Finding a crystal with a given band gap among crystals that contain sulfur

We are looking for a crystal among 11 crystals that contain sulfur whose band gap is 1.7 eV to within 0.1 eV. The band gap is calculated for one candidate after another, using PBEsol+U in Quantum ESPRESSO. Before starting, it helps to look at the volume per atom of the candidates, which earlier calculations have already provided.

```
candidate	volume per atom (Å³)
Zn4Se3S (P-43m)	21.7
MgS (zinc blende)	22.5
MgZnSeS (P3m1)	22.5
Mg2ZnHgTe3S (Pmm2)	29.4
CdS (zinc blende)	24.8
ZnCd3Te2S2 (Cmm2)	27.8
HgS (zinc blende)	25.5
ZnS (zinc blende)	19.5
Zn2BeSeS2 (P3m1)	18.7
Zn2SeS (P-4m2)	20.8
Cd4Se3S (P-43m)	27.3
```

To choose among the candidates, we relied on a trend seen in earlier results for crystals that contain sulfur: a larger volume per atom mostly goes with a smaller band gap.

1. Our first choice is Mg2ZnHgTe3S, with a calculated band gap of 0.5 eV.
2. The result is below the target. Following the rule of thumb, we turn to a smaller volume per atom and try CdS (24.8 Å³), which gives 1.0 eV.
3. Since we are below the target, we look for a smaller volume per atom. For MgZnSeS it is 22.5 Å³, and the result is 1.7 eV.

That matches the target of 1.7 eV, and so this crystal is the one sought. The search took three runs in total.